For Li8PtO6 (R-3), we look for the pressure that gives a volume per atom of 8.33 Å³ within 0.03 Å³. The volume per atom is calculated with PBEsol, using SIESTA 5.4.2. Only the following settings can be used in a run: 0, 2.5, 5 and 10 GPa.

Starting at 0 GPa, the calculation gives 8.52 Å³. The next run uses 2.5 GPa and gives 8.33 Å³. This choice follows from two facts: the value so far is too high, and pressure lowers the volume per atom. The value is close enough to the target of 8.33 Å³, so no further run is needed.